Using VASP and TPSS, a series of runs was performed on In3TeSeS (Cm) to locate the pressure at which its band gap equals 0.68 eV within 0.01 eV. The geometries were taken from an earlier relaxation performed with r2SCAN+D3(BJ). The setting may take the values 0, 1.5, 3 and 4.5 GPa and no others.

The value obtained at 3 GPa, the starting point, is 0.45 eV. A second run at 1.5 GPa is needed to find the direction, since the value so far is too low. It returns 0.52 eV. The last step went in the right direction but not far enough, so the next run is at 0 GPa, which gives 0.68 eV. The result is within the tolerance, so no further runs are needed. The search required three runs in total.